The change in volume per atom of BaSeO4 (F-43m) as a function of pressure

The aim is the pressure that brings the change in volume per atom of BaSeO4 (F-43m) to -15.27 % within 0.50 %. The calculations use PET-OMat-S in UPET 0.3.1. Calculations are available only at 2.5, 5, 7.5 and 10 GPa.

At 2.5 GPa, the first calculation yields -5.60 %. Because the first run, at the end of the range, produced a value above the target, the search continued on the only side left. The run at 7.5 GPa gave -12.76 %.

A straight line through the two most recent points meets the target near 9.3 GPa. The run at 10 GPa, the nearest possible setting, yields -15.31 %. This result lies within the tolerance, which ends the search after three runs.